YBi2ClO4 (P4/mmm): control of the band gap by variation of the strain along [001] under uniaxial stress

Calculations with PBE, performed in VASP 6.6.1, are used to find the strain along [001] under uniaxial stress that brings the band gap of YBi2ClO4 (P4/mmm) to 1.561 eV within 0.006 eV. Runs are possible at 0, +0.75, +1.5 and +2.25 % only, and no other settings were considered.

The initial run is performed at 0 % and gives 1.435 eV.

A value that was too low was obtained at the extreme setting used first, so that only one side of the range was left to be searched. The calculation with +1.5 % gave 1.522 eV.

A linear estimate from the last two runs places the target at about +2.17 %. The calculation is therefore performed at +2.25 %, the closest available setting, and yields 1.565 eV.

Since the deviation from 1.561 eV is within the tolerance, this setting was accepted and the search was terminated after three runs.

A complete list of the runs, arranged in the sequence in which they were carried out, is given in the table below.

| strain (%) | band gap (eV) |
|---|---|
| 0 | 1.435 |
| 1.5 | 1.522 |
| 2.25 | 1.565 |